Among 9 crystals that contain cobalt, the search looks for one with a mean nearest-neighbour distance of 2.078 Å (within 0.020 Å). Each candidate is calculated separately with PBEsol in the unnamed code. For every candidate, the mean atomic mass is already known. It is given in the following table.

| candidate | structure | mean atomic mass (u) |
|---|---|---|
| MgCoO2 | R-3m | 28.8 |
| CoCu2Ag2Rh3 | P1 | 88.8 |
| Al4CoNi3 | P4/mmm | 42.9 |
| Al3Co2Ru | P4/mmm | 50.0 |
| Cd2Co3Ni3N2 | P4mm | 60.6 |
| Al2Co3Pt3 | Fmmm | 102.0 |
| Cs2CoSe2 | Ibam | 96.5 |
| AlInFe2Co4 | R-3m | 61.2 |
| Co2NiS4 | spinel | 43.5 |

The choice of candidates is guided by earlier results for crystals that contain cobalt. In these, a higher mean atomic mass has mostly come with a larger mean nearest-neighbour distance. For the first candidate, Al4CoNi3, the calculation gives 2.467 Å. That is above the target. The next candidate therefore has a lower mean atomic mass: MgCoO2, at 28.8 u, which gives 2.083 Å. This is the crystal that was looked for, found after two runs.